# Search among crystals of space group Cmmm that contain tellurium for a set formation energy

Among 11 crystals of space group Cmmm that contain tellurium, we look for a formation energy of −0.4663 eV/atom within 0.0800 eV/atom, calculating one candidate after another with PBEsol in VASP 6.6.1.

The table lists the volume per atom for each candidate, taken from earlier calculations.

\begin{tabular}{lr}
\hline
candidate & volume per atom (Å³) \\
\hline
HfTiTe4 & 29.1 \\
ZrSnTe4 & 33.5 \\
Hg4TeSe3 & 24.0 \\
WTeO6 & 14.8 \\
In4TeSeO4 & 16.7 \\
Na3SbTe4 & 29.8 \\
ZrTeO4 & 13.5 \\
GeTeO4 & 11.9 \\
GeTeSe4 & 26.3 \\
HfTeO4 & 13.3 \\
TiTeO4 & 12.2 \\
\hline
\end{tabular}

Candidates are chosen using a trend seen in earlier results for crystals of space group Cmmm that contain tellurium. Those with a larger volume per atom mostly show a higher formation energy.

The calculation for ZrTeO4, the first candidate, yields a formation energy of −2.1919 eV/atom.

The value is short of the target, so we pick Na3SbTe4, whose volume per atom is larger at 29.8 Å³. The calculation gives −0.4572 eV/atom.

The result is close enough to −0.4663 eV/atom, and this crystal completes the search.